Target: a shear modulus of 31.62 GPa, within 0.80 GPa, among 9 crystals that contain titanium. Calculations run one candidate at a time, with PBE+D3(BJ) in the unnamed code.

From earlier calculations, formation energy for each candidate is as follows.

```
candidate            formation energy (eV/atom)
ZrHf4Ti3S16 (P-3m1)                     −1.5659
TiPtS4 (P2/m)                           −0.8620
TiTeS (P6_3mc)                          −0.9660
TiS2 (CdI2 type)                        −1.4314
TiSnS4 (P-3m1)                          −0.9481
Ti3SeS5 (P3m1)                          −1.3809
Ti4BrN4Cl3 (Fmm2)                       −1.5907
Ti4Te3Se3S2 (P3m1)                      −0.9183
TiSn3Se4S4 (P3m1)                       −0.6251
```

For crystals that contain titanium, earlier calculations found a lower shear modulus mostly where the formation energy is higher. The next candidate is picked on that basis.

A first calculation for TiS2 gives 35.58 GPa. Since the value is too high, Ti3SeS5 is tried next for its higher formation energy of −1.3809 eV/atom. It gives 34.09 GPa. The value lies above the target. A higher formation energy is called for, and TiTeS, at −0.9660 eV/atom, gives 13.69 GPa. Nothing found after three runs. Going by the results and the search rule, the formation energy sought lies between −1.3809 eV/atom and −0.9660 eV/atom. No remaining candidate sits in that interval. The nearest result was that of Ti3SeS5, 34.09 GPa.